Which of 15 crystals of three elements has a density of states near the Fermi level of 0.100 states/eV per atom, within 0.020 states/eV per atom? We calculate the density of states near the Fermi level for one candidate at a time with LDA+SOC in GPAW 26.7.0. The crystal structures come from a prior relaxation with rev-vdW-DF2. The mean atomic mass of each candidate is already known and appears in the table below.

```
candidate  structure  mean atomic mass (u)
Ga2Ge2Se5      P-3m1                  75.5
TaReTe4        P-6m2                 146.3
Ga2Ge2S5       P-3m1                  49.4
ReWTe4         P-6m2                 146.7
TaReSe4        P-6m2                 113.8
MoSnTe4        P-6m2                 120.8
Ga2Ge2Te5      P-3m1                 102.5
TaReS4         P-6m2                  82.6
HfWTe4         P-6m2                 145.5
TaWS4          P-6m2                  82.2
TaMoS4         P-6m2                  67.5
TaWTe4         P-6m2                 145.9
TaMoSe4        P-6m2                  98.8
ZrMoTe4        P-6m2                 116.3
AlCuSe2         Amm2                  62.1
```

For crystals of three elements, earlier results indicate that the mean atomic mass and the density of states near the Fermi level mostly rise together. The search therefore picks candidates by their mean atomic mass. The first candidate is TaReSe4, with a density of states near the Fermi level of 0.766 states/eV per atom. This is too high, so the next candidate has a lower mean atomic mass: Ga2Ge2S5, at 49.4 u. It gives 0.110 states/eV per atom. This meets the target of 0.100 states/eV per atom, and the search stops after two runs.